I ask at which strain along [100] under uniaxial stress the mean nearest-neighbour distance of TaNbN2 (C2) reaches 2.1723 Å, within 0.0020 Å, and answer this with PET-OMat-S calculations in UPET 0.3.1. For this question I was limited to -3.6, -2.4, -1.2 and 0 %.

The initial run at 0 % gives a value of 2.2211 Å.

At this point my result was too high. It is known that stretching a crystal usually moves its atoms apart, so the next setting I chose was -2.4 %, and it yielded 2.1917 Å.

Drawing a straight line through the two most recent results, I place the target at about -4.0 %. The calculation at -3.6 %, the closest setting available, yields 2.1711 Å.

This matches the target of 2.1723 Å within the tolerance, so I stopped the search after three runs.